## Searching films that contain niobium for a target density of states near the Fermi level

The aim is to find, among 15 films that contain niobium, one with a density of states near the Fermi level of 0.29 states/eV per atom, to within 0.03 states/eV per atom. Candidates are calculated one after another with PBEsol, using the unnamed code. The table below collects the mean nearest-neighbour distance for every candidate, as found in earlier calculations.

\begin{tabular}{lrrr}
\hline
candidate & crystal structure & film & mean nearest-neighbour distance (Å) \\
\hline
Nb2AsP(010) & Imm2 & 11.9 Å & 2.5135 \\
Nb2N3(10-10) & P-3m1 & 10.4 Å & 1.8060 \\
NbSn2(010) & Fddd & 9.8 Å & 2.7971 \\
Nb2Ni(100) & I4/mcm & 12.3 Å & 2.5237 \\
NbAl3(100) & I4/mmm & 5.8 Å & 2.6932 \\
NbB2(10-11) & P6/mmm & 4.2 Å & 1.9082 \\
Nb2AlC(10-10) & P6\_3/mmc & 8.0 Å & 2.2811 \\
Ta6Nb(11-20) & R-3 & 12.3 Å & 2.7349 \\
Ti4NbRu5(101) & P4/m & 8.4 Å & 2.5056 \\
NbAl5Ni2(100) & I4/mmm & 7.9 Å & 2.4654 \\
Ta2NbSi2Ge4(001) & C222 & 13.4 Å & 2.6101 \\
TiNb2N3(010) & Cmcm & 15.3 Å & 2.1358 \\
Ta2NbWMo2(010) & Cmm2 & 6.9 Å & 2.7229 \\
NbSiAs(100) & P4/nmm & 7.0 Å & 2.5569 \\
Zr3Nb2C5(110) & – & 8 Å, Nb at the surface & 2.2146 \\
\hline
\end{tabular}

To choose among the candidates, we use what earlier results show for films that contain niobium: a larger mean nearest-neighbour distance mostly comes with a higher density of states near the Fermi level.

The first candidate is Nb2AsP(010), with a density of states near the Fermi level of 0.53 states/eV per atom. Since the value lies above the target, we take Nb2AlC(10-10), whose mean nearest-neighbour distance is smaller at 2.2811 Å. Its result is 0.64 states/eV per atom. For Nb2AlC(10-10) the value went the wrong way. This shows that mean nearest-neighbour distance is only a rough guide, and the search continues. Since the value lies above the target, we take Nb2N3(10-10), whose mean nearest-neighbour distance is smaller at 1.8060 Å. Its result is 0.31 states/eV per atom. This crystal is the one that was looked for, so the search stops here.